Calculations with PET-OMat-S, run in UPET, are used to find the share of F replaced by O at which NaCoF4 (Cmmm) has a lattice parameter b of 7.18 Å to within 0.01 Å. The choice of setting is confined to 0, 6.25, 12.5 and 25 %.

The search starts at 12.5 %, which gives 7.20 Å. This lies above the target, and one point gives no direction. A second run at 0 % returns 7.22 Å. From the last two runs, a linear estimate places the target at roughly 25.0 %. The run at 25 %, the nearest setting, yields 7.18 Å. The result is close enough to the target, and no further runs are needed.